The task is to find, among 10 crystals that contain potassium, a crystal with a density of 7.74 g/cm³, to within 0.20 g/cm³. Each candidate is calculated separately with r2SCAN+D3(BJ) in the unnamed plane-wave code. The mean atomic mass needs no new calculation. Its values for all candidates are:

| candidate | mean atomic mass (u) |
|---|---|
| K2MgZnF6 (Fm-3m) | 28 |
| KLaHf2O6 (Fm-3m) | 63 |
| KTaO3 (cubic perovskite) | 54 |
| K2Se3 (Cmc2_1) | 63 |
| KNbO3 (Amm2) | 36 |
| KNbO3 (P4mm) | 36 |
| K2S3 (Cmc2_1) | 35 |
| K2TaNbO6 (Imm2) | 45 |
| KLaHf2O6 (I-42m) | 63 |
| KN3 (I4/mcm) | 20 |

The search is guided by earlier results for crystals that contain potassium: where the mean atomic mass is higher, the density is mostly higher too.

The first candidate is KN3. Its density comes out as 1.21 g/cm³. The value is too low. KLaHf2O6 (Fm-3m), with a higher mean atomic mass of 63 u, comes next and gives 7.60 g/cm³. This crystal is the one that was looked for, and the search ends.